This search covers 13 crystals that contain aluminium. The goal is a formation energy of -0.44 eV/atom, within 0.05 eV/atom. Each candidate is calculated in turn with r2SCAN in VASP 6.6.1. The table below lists the mean nearest-neighbour distance of each candidate. These values come from earlier calculations.

| candidate | structure | mean nearest-neighbour distance (Å) |
|---|---|---|
| AlIn2BN4 | I-4 | 1.79 |
| AlGaIn6N8 | P3m1 | 2.01 |
| Y3AlO6 | Cmc2_1 | 1.99 |
| AlAg | CsCl type | 2.77 |
| Y3Al4Ni | Im-3m | 3.02 |
| Sc2AlInN4 | I-4m2 | 2.14 |
| AlAs | Pa-3 | 2.41 |
| Ca3Al | Fm-3m | 3.44 |
| AlInCdTe2S2 | C2 | 2.45 |
| Ta2Al5Ag | P4/mmm | 2.75 |
| AlGa4As3P2 | Cm | 2.39 |
| Al2In2SbAs3 | Pm | 2.53 |
| AlGaIn2Sb2As2 | P-4m2 | 2.61 |

Among crystals that contain aluminium, a larger mean nearest-neighbour distance usually goes with a higher formation energy. The search uses this to pick the next candidate.

The search starts with Y3Al4Ni. The result is -0.18 eV/atom. This is too high. So a crystal with a smaller mean nearest-neighbour distance is next: Ta2Al5Ag, with 2.75 Å. It gives -0.11 eV/atom. The result for Ta2Al5Ag moved away from the target, against the rule of thumb. So the mean nearest-neighbour distance is not all that counts. The search goes on. Being too high, the result points towards a smaller mean nearest-neighbour distance, so AlGaIn2Sb2As2 is tried next. Its mean nearest-neighbour distance is 2.61 Å, and it yields -0.31 eV/atom. The last two results, joined by a straight line, suggest a mean nearest-neighbour distance of about 2.52 Å. Al2In2SbAs3 is nearest among those left, at 2.53 Å. It gives -0.42 eV/atom. This crystal reaches -0.44 eV/atom within the tolerance. The search stops here.